Calculations with SCAN in VASP 6.6.1 are used to find, among 14 crystals of four elements, one with a band gap of 2.3 eV within 0.1 eV. Each calculation treats a single candidate. The crystal structures had previously been relaxed with PBEsol. The following table lists the candidates together with the mean atomic mass of each, already known.

```
candidate,structure,mean atomic mass (u)
Mg2TiGeO6,R3,26.5
YAl3Ga2N6,P3m1,32.8
Sr3Ti2SnO9,P4/mmm,41.4
TaNb2CN2,P-6m2,67.8
HfSnPb2O6,R3m,80.8
LaNbSi2O8,I-4m2,34.7
TaSiSnC,P3m1,84.9
In3AsPN,Imm2,77.4
LaFeBi2O6,R3,70.9
RbMn2AsSe,I-4m2,69.8
K2AuBiI6,Fm-3m,124.6
Hf2TiVO8,Cmm2,48.6
CaGaTlN2,Cm,68.4
AuMo2BiO6,Pmm2,69.4
```

For crystals of four elements, previous calculations indicate that the band gap is mostly smaller where the mean atomic mass is higher. The candidates are selected on this basis.

The first calculation, for LaFeBi2O6, yields a band gap of 1.8 eV.

The result falls short of the target. The next candidate is therefore TaNb2CN2, whose mean atomic mass is lower at 67.8 u. Its result is 0.0 eV.

The result for TaNb2CN2 moved away from the target, contrary to the rule of thumb, so the mean atomic mass alone does not determine the outcome. The search continues. Since the value is too low, the search moves to a lower mean atomic mass and takes Mg2TiGeO6 (26.5 u), which yields 3.7 eV.

A linear estimate from the last two results puts the target near a mean atomic mass of 42.1 u. The closest remaining candidate is Sr3Ti2SnO9, with 41.4 u, which yields 2.3 eV.

With this result the search among the crystals is complete, after four runs.